## Finding a wanted maximum atomic spin moment among crystals that contain gold

Here we go through 8 crystals that contain gold, calculating the maximum atomic spin moment of one at a time with LDA in GPAW 26.7.0, until one reaches 0.482 μB within 0.100 μB.

The density of states near the Fermi level of each candidate is known from previous calculations and is given in the table.

```
candidate           DOS within 0.2 eV of the Fermi level (states/eV per atom)
VAu3 (Cu3Au type)                                                         0.9
La2CoAuSb4 (P-4m2)                                                        0.7
Co3Au3Sn2 (R3m)                                                           0.9
Mn2CoAuO4 (Pmmm)                                                          0.4
MnAu2Sn (Heusler)                                                         0.3
Mn2NiAuO4 (Pmmm)                                                          0.5
NiAu (P6/mmm)                                                             1.0
MnAu (CsCl type)                                                          0.7
```

The choice is guided by a trend seen in earlier results for crystals that contain gold: a higher density of states near the Fermi level mostly means a smaller maximum atomic spin moment. Our first choice is Mn2NiAuO4, with a result of 3.925 μB. We need a lower value, so we choose NiAu with its higher density of states near the Fermi level of 1.0 states/eV per atom. It gives 0.455 μB. This crystal is the one we were looking for.